Here the question is which of 11 crystals that contain aluminium gives a minimum direct gap of 5.854 eV. A deviation of 0.060 eV is allowed. The minimum direct gap is calculated candidate by candidate, using WC in ABINIT. The geometries were not relaxed in this step. They had been relaxed with PBEsol before. The table below shows the known mean atomic mass of each candidate.

| candidate | structure | mean atomic mass (u) |
|---|---|---|
| AlCdSbS4 | I-4 | 56 |
| AlPO4 | P3_121 | 20 |
| AlGaIn2S5O | Cm | 50 |
| AlInO3 | R3m | 38 |
| YScAlN3 | P3m1 | 34 |
| GaAlP2 | P-4m2 | 40 |
| Al4C3 | R-3m | 21 |
| Al2GaInN4 | P-42m | 37 |
| MgAl2C2 | P-3m1 | 20 |
| AlGaIn2O6 | R3 | 42 |
| AlInO3 | P6_3/mmc | 38 |

Among crystals that contain aluminium, a higher mean atomic mass mostly goes with a smaller minimum direct gap. Earlier results show this. We use it to pick the next candidate.

AlGaIn2O6 is calculated first. The result is 2.126 eV. This lies below the target. A lower mean atomic mass should help. AlPO4 is taken next, with a mean atomic mass of 20 u. The result is 5.845 eV. The value lies within the tolerance. The crystal we wanted has been found.